Out of 12 films that contain nitrogen, we want one whose electron affinity comes to 5.41 eV, with a tolerance of 0.10 eV. The electron affinity is computed with r2SCAN in GPAW, one candidate after another. For each candidate, the band gap is known from previous calculations:

```
candidate       crystal structure    film  band gap (eV)
AlN(110)              zinc blende   4.6 Å          2.107
Au4IN(100)                  I-4m2   7.2 Å          0.966
Al2InN3(110)               Cmc2_1  14.7 Å          2.098
CsCSN(100)                   Pnma   4.0 Å          4.954
AlB3P2N2(010)                  Cm   7.6 Å          1.051
Al3AsPN(11-20)               P3m1   7.3 Å          1.739
NaCNO(11-20)                  R3m   6.9 Å          5.206
ScInN2(010)                  Pmmn   9.2 Å          1.733
Sn3N4(0001)                P6_3/m   6.9 Å          0.617
YN(110)                 rock salt   6.9 Å          1.228
Si2N2O(010)                Cmc2_1   5.5 Å          3.209
KSeCN(010)                   Pbcm  16.7 Å          4.187
```

The choice is guided by what earlier results show for films that contain nitrogen: where the band gap is larger, the electron affinity is mostly smaller.

We start with KSeCN(010), which gives 1.64 eV. The value is below the target, so we go to a smaller band gap. Sn3N4(0001), with 0.617 eV, gives 5.45 eV. This is the one we were looking for, found after two runs.